Which of 11 crystals that contain silicon has a band gap of 1.42 eV, within 0.20 eV? The band gap is calculated with GLLB-SC in GPAW 26.7.0, one candidate at a time. All crystal structures had first been relaxed with PBE. Each candidate's mean atomic mass, known beforehand, is listed below.

| candidate | mean atomic mass (u) |
|---|---|
| SiGeN2O (Cc) | 28.9 |
| Si2SeS3 (C2) | 38.6 |
| SiGePbN4 (Pm) | 52.0 |
| SiGe3Sn2N8 (Pm) | 42.5 |
| Si7GeSn2 (Cm) | 50.7 |
| Si3Ge13 (Cm) | 64.3 |
| HfSiO4 (I-4m2) | 45.1 |
| SiGe4 (C2/m) | 63.7 |
| Ti3Pt3SiGe2 (P3m1) | 100.2 |
| Si2GeN4 (Cc) | 26.4 |
| TiSiO4 (I4_1md) | 23.3 |

Guide for the search: among crystals that contain silicon, the mean atomic mass and the band gap have mostly moved in opposite directions in earlier results, a higher mean atomic mass going with a smaller band gap. Started with SiGeN2O. Its band gap comes out at 5.96 eV. Result above target. Next candidate SiGe4, whose mean atomic mass of 63.7 u is higher. It gives 0.54 eV. From a linear estimate the target should lie at a mean atomic mass of about 58.0 u. The nearest candidate still untried is SiGePbN4, at 52.0 u, which gives 1.39 eV. This crystal meets the target of 1.42 eV. Search ended after three runs.